The target is a volume per atom of 26.13 Å³ for NaSn3 (Cu3Au type), with a tolerance of 0.01 Å³. We vary the strain along [001] under uniaxial stress and compute each setting with r2SCAN in VASP 6.6.1. The setup permits runs at -2.4, -1.2, 0, +1.2 and +2.4 %. No intermediate or further settings enter the calculation.

We begin with a run at +1.2 %. It gives 26.23 Å³. So far the value is too high. We know that stretching a crystal usually gives it more volume. The next run therefore uses 0 % and returns 26.12 Å³. We accept 0 %, which gives 26.12 Å³ and thus meets the target after two runs. We interpolate between the runs and find 26.13 Å³ at about +0.11 %.